# Identification of a crystal with a specified density of states near the Fermi level among crystals of space group P3m1 that contain tin

The search concerns which of 8 crystals of space group P3m1 that contain tin has a density of states near the Fermi level of 0.56 states/eV per atom to within 0.02 states/eV per atom. Candidates are evaluated one by one using WC in GPAW. The geometries used here were obtained from an earlier relaxation with PBEsol.

For every candidate, the mean atomic mass is already available and is listed below.

```
candidate  mean atomic mass (u)
TiSnS                        66
Si2GeSnC2                    45
NiCuSn                       80
Si3Sn3C2                     58
TiSnSe                       82
TiSnTe                       98
SnGeSiC                      58
TiSnO                        61
```

For crystals of space group P3m1 that contain tin, it is known from earlier results that the density of states near the Fermi level is mostly higher where the mean atomic mass is higher. This relation is applied when candidates are chosen.

A value of 0.13 states/eV per atom is obtained for Si2GeSnC2, the first candidate. The result lies below the target, and the next candidate is therefore NiCuSn, whose mean atomic mass is higher at 80 u. A value of 0.56 states/eV per atom is obtained. This result is within the tolerance, so this crystal was identified as the one sought.